# Search over pressure for a target volume per atom in CdSnO2 (P4/nmm)

Sought here is the pressure at which CdSnO2 (P4/nmm) attains a volume per atom of 19.4 Å³, within 0.1 Å³, as calculated with r2SCAN in VASP. For this search, the permitted settings are 0, 1.5, 3, 4.5 and 6 GPa and no others.

The search begins at 0 GPa, which gives 19.9 Å³.

Because pressure lowers the volume per atom, a value that is too high calls for a move toward 3 GPa. The run there gives 18.9 Å³.

Drawing a straight line through the last two results puts the target near 1.5 GPa, so the next run is at 1.5 GPa. It gives 19.4 Å³.

That is close enough to 19.4 Å³, so the search stops after three runs.

Below, the runs appear in the sequence in which they were carried out.

| pressure (GPa) | volume per atom (Å³) |
|---|---|
| 0 | 19.9 |
| 3 | 18.9 |
| 1.5 | 19.4 |